# Dependence of the strain normal to the plane of HfO2 (Pnma) on biaxial strain in the (010) plane, with a search for a set value

At which biaxial strain in the (010) plane the strain normal to the plane of HfO2 (Pnma) reaches −0.946 %, within 0.200 %, is determined below by a series of MACE-MPA-0+D3(BJ) calculations in MACE 0.3.16. The available runs are restricted to the settings -2, -1, +1 and +2 %.

The first run, at −1 %, gives 0.944 %.

The last value was too high. Because a crystal that is stretched in a plane usually gets thinner across it, the search continued at +1 %, where the value is −0.918 %.

This lies within the tolerance, and the search is complete after two runs.